Finding the biaxial strain in the (001) plane that gives Co3NiC2 (Pm) a chosen density

For Co3NiC2 (Pm), the density depends on the biaxial strain in the (001) plane. The search seeks a density of 8.228 g/cm³, within 0.010 g/cm³. The calculations use VASP with PBEsol. The possible settings are -2.4, -1.2, 0, +1.2 and +2.4 %. Values between them were not calculated.

The first run is made at 0 %. The result is 8.076 g/cm³.

The result so far was too low. Since stretching a crystal usually lowers its density, the next run used -2.4 %. It gave 8.230 g/cm³. This is within the tolerance, and the search ended.